From a set of 12 crystals of space group Pmmm, a crystal with a maximum zone-centre phonon frequency without LO shift of 186 cm⁻¹, allowing a deviation of 10 cm⁻¹, is to be found. Each candidate is calculated individually in UPET 0.3.1 at the PET-MAD-S 1.6 level.

For each candidate, the mean nearest-neighbour distance obtained in earlier calculations is shown below.

```
candidate	mean nearest-neighbour distance (Å)
ScTaH2	1.9255
LiY2Zn8In	2.6570
Ti3NbSi4	2.5928
HfPb3F10	2.3244
Ti2AlGa	2.7836
BaLaAg10	2.8853
TiPb3F10	2.2678
ZrTi2MoSi4	2.5838
Ta5Nb	2.7596
CaLiAlP2	2.5613
ZrPb3F10	2.3315
CsCdIF2	2.6241
```

In earlier results for crystals of space group Pmmm, the maximum zone-centre phonon frequency without LO shift is mostly lower when the mean nearest-neighbour distance is larger. The selection of candidates is based on this. For CsCdIF2, the first candidate, the calculated maximum zone-centre phonon frequency without LO shift is 340 cm⁻¹. The last result exceeds the target. A candidate with a larger mean nearest-neighbour distance is therefore calculated: Ta5Nb (2.7596 Å), which yields 183 cm⁻¹. This crystal is therefore accepted as the one looked for, and the search is concluded.